**Finding the biaxial strain in the (110) plane that gives TaCrO4 (I4_1md) a set volume per atom**

Find, with CHGNet 0.3.0 in the chgnet package, the biaxial strain in the (110) plane that gives TaCrO4 (I4_1md) a volume per atom of 11.369 Å³ within 0.007 Å³. Runs can be made at 0, +0.8, +1.6 and +2.4 % only.

First, at 0 %, the result is 11.317 Å³. Because stretching a crystal usually gives it more volume, a value that is too low calls for +1.6 %. Result: 11.417 Å³.

Drawing a straight line through the last two results gives roughly +0.83 %. The closest setting, +0.8 %, yields 11.369 Å³. This lies within the tolerance. Done after three runs.